Here we search for the pressure that gives YAlO3 (cubic perovskite) a volume per atom of 10.09 Å³, to within 0.02 Å³. The calculations are done with MACE-MPA-0, using MACE 0.3.16. To answer this, we work with a short list of settings: 0, 2.5, 5 and 7.5 GPa. No other settings can be used for the runs.

We begin at 5 GPa. This first run gives 9.97 Å³.

At this point the result is too low. Here a basic fact helps us: pressure lowers the volume per atom. Following it, we choose 2.5 GPa for the next run and obtain 10.10 Å³. This is within the tolerance, so we stop. In total the search needed two runs.